# A target minimum direct gap among crystals of space group P3m1

The aim is to find, among 10 crystals of space group P3m1, a crystal whose minimum direct gap is 1.136 eV within 0.060 eV. Each candidate is calculated in turn with SCAN+rVV10 in VASP.

Earlier calculations supply the volume per atom for all candidates, which are listed here.

| candidate | volume per atom (Å³) |
|---|---|
| AlGeP | 21.1 |
| AlGaTlP3 | 22.2 |
| HgPtS2 | 23.0 |
| AlGaInP3 | 21.8 |
| MgHfN2 | 12.2 |
| Al2GaInN4 | 11.8 |
| AlGaBP3 | 17.3 |
| Cd5HgSe2S4 | 26.2 |
| AlAgS2 | 18.0 |
| HgSnS2 | 26.9 |

Within crystals of space group P3m1, volume per atom and minimum direct gap mostly move in opposite directions in earlier results, with a larger volume per atom giving a smaller minimum direct gap. This guides which candidate comes next.

First up is AlGaBP3, with a result of 1.385 eV. Too high, so the search moves to a larger volume per atom. AlAgS2, at 18.0 Å³, gives 2.397 eV. AlAgS2 goes the wrong way, which shows that volume per atom is not all that matters. The search continues from here. Since the value is too high, HgSnS2 follows, with its larger volume per atom of 26.9 Å³. The result is 1.149 eV. This crystal meets the target within the tolerance, which ends the search.